Which of the 10 films that contain iridium reaches a density of states near the Fermi level of 0.4 states/eV per atom, within 0.1 states/eV per atom? We answer this by calculating candidates one at a time with PBEsol in Quantum ESPRESSO. We start from the mean nearest-neighbour distance of each candidate, which earlier calculations provide:

```
candidate         crystal structure                     film  mean nearest-neighbour distance (Å)
RhIr(0001)                        –   9 Å, Ir at the surface                                 2.65
IrSi(100)                      Pnma                   11.1 Å                                 2.38
Ni2Ir3W5(100)                     –  11 Å, Ni at the surface                                 2.62
Pd3Ir(010)                   P2_1/m                    5.8 Å                                 2.63
Zr2Ir(101)                   I4/mcm                    8.5 Å                                 2.65
CaHfZnIr(110)                 F-43m                    9.4 Å                                 2.70
NiIrSi2(110)                   Pmm2                    6.7 Å                                 2.32
PtIr3(010)                     Pmmn                    7.7 Å                                 2.65
CoNiIrSi6(11-20)               P3m1                    3.9 Å                                 2.29
Ir3Ge2Pb(001)                     –   9 Å, Pb at the surface                                 2.49
```

A useful guide comes from earlier results for films that contain iridium: where the mean nearest-neighbour distance is larger, the density of states near the Fermi level is mostly higher as well. Our first calculation was for Ir3Ge2Pb(001). Its density of states near the Fermi level is 0.6 states/eV per atom. That is too high, so the next candidate should have a smaller mean nearest-neighbour distance. We chose IrSi(100), whose mean nearest-neighbour distance is 2.38 Å, and it gives 0.6 states/eV per atom. The result is above the target, which points to a crystal with a smaller mean nearest-neighbour distance. Next is NiIrSi2(110) (2.32 Å), giving 0.4 states/eV per atom. This crystal meets the target within the tolerance, so no further candidates were needed after three runs.